Calculations with PBE+D4, run in CP2K, were set up to find the share of Ga replaced by Al at which the density of GaSb (zinc blende) reached 4.9 g/cm³, give or take 0.1 g/cm³. Only a fixed set of settings was available for the simulations: 0, 25, 50, 75 and 100 %.

A first calculation at 75 % yielded 4.5 g/cm³.
The first value was too low. Without knowing which way to move, we ran a second calculation at 100 %, which gave 4.2 g/cm³.
Fitting a straight line to the last two runs gave an estimate of about 42 %. The closest available setting was 50 %, and it yielded 4.9 g/cm³.
With that, the target of 4.9 g/cm³ was met, and the search stopped.